The bulk modulus across crystals that contain lithium and the choice of a candidate

In this protocol the bulk modulus of 13 crystals that contain lithium is calculated one crystal after the other with MACE-MPA-0 in MACE until one of them reaches 96.9 GPa within 4.0 GPa.

The table below gives, for each candidate, the formation energy obtained in earlier calculations.

```
candidate	structure	formation energy (eV/atom)
LiCuH2	I-42d	-0.230
Li4CS6O	P31m	-0.471
LiTi4TlO8	F-43m	-2.653
SrLi2TaNbO7	P4/nmm	-2.864
LiCuHgI4	P222	-0.668
Li4Zn2SiGeO8	Pm	-2.216
LiTa2AgO6	R3	-2.499
LiSbTe2	R-3m	-0.463
LiAl4Ag3O8	C2	-2.219
LiCuBi2O6	R32	-1.127
Na3LiI4	P-43m	-1.350
NaLiTa2O6	Pmm2	-2.806
NaLiMn4S8	F-43m	-0.705
```

In earlier results for crystals that contain lithium, those with a higher formation energy have mostly shown a lower bulk modulus, and the selection of candidates relies on this.

As the first candidate we take Na3LiI4. Its bulk modulus comes out at 12.9 GPa.

Since the result lies below the target, we turn to a crystal with a lower formation energy, namely SrLi2TaNbO7 at -2.864 eV/atom. It gives 119.9 GPa.

From the last two results on a straight line, the target lies at about -2.539 eV/atom in formation energy. The run on LiTa2AgO6 (-2.499 eV/atom) gives 112.5 GPa.

Because the last result is too high, we move to Li4Zn2SiGeO8, whose formation energy of -2.216 eV/atom is higher. The calculation yields 87.2 GPa.

The straight line through the last two results hits the target near -2.325 eV/atom in formation energy. Of the crystals left, LiAl4Ag3O8 is nearest, with -2.219 eV/atom. It comes out at 95.4 GPa.

The crystal therefore matches the target within the tolerance and is the one the search was looking for.